Search over strain along [010] under uniaxial stress for a prescribed transverse strain of Si2GeO6 (C2)

Objective: find the strain along [010] under uniaxial stress at which the transverse strain of Si2GeO6 (C2) reaches 0.125 % within 0.010 %. Each run is a PBE calculation in CP2K 2026.2. Runs are available only at the following settings: -1, -0.5, +0.5 and +1 %.

At +1 %, the calculated value is -0.148 %. The current result is too low. It is known that a crystal that is stretched in one direction usually shrinks across it. Accordingly, -0.5 % is chosen next. Result: 0.053 %. A straight line through the two most recent results crosses the target at approximately -1.04 %. Calculated at -1 %: 0.121 %. At -1 %, with 0.121 %, the condition is fulfilled, and the search ends after three runs.